It was to be determined at which biaxial strain in the (0001) plane the phonon-limited electron mobility at 300 K in the strained plane of MgZnSe2 (P3m1) comes to 504.2 cm²/(V s) within 1.0 cm²/(V s). Calculations were performed with Quantum ESPRESSO at the PBEsol level. The mobility also draws on other calculations: HSE06 bands from VASP, and GGA electron–phonon couplings from Quantum ESPRESSO. The accessible settings are restricted to -1.5, -1, -0.5 and 0 %, and no runs are possible at any other value.

A first calculation was made at -1 %, yielding 498.5 cm²/(V s). With the value below the target and only one run available, a second point was required. At -0.5 %, 492.1 cm²/(V s) was obtained. Drawing a straight line through the last two points yields about -1.45 % for the target. The next run was therefore performed at -1.5 %, giving 503.8 cm²/(V s). The target of 504.2 cm²/(V s) is thus met within the tolerance, and the search is ended after three runs.